# Finding the biaxial strain in the (010) plane that gives Cu3Ag9Sn4 (Pm) a chosen mean nearest-neighbour distance

The aim is to find the biaxial strain in the (010) plane at which Cu3Ag9Sn4 (Pm) has a mean nearest-neighbour distance of 2.807 Å, within 0.004 Å. The runs use r2SCAN in VASP. Runs can be made at -4.5, -3, -1.5 and 0 % only.

At 0 %, the first result is 2.822 Å.

The last result was too high. In general, stretching a crystal usually moves its atoms apart. This led to -1.5 % as the next setting, with a result of 2.808 Å. This is close enough to the target. The search took two runs in all.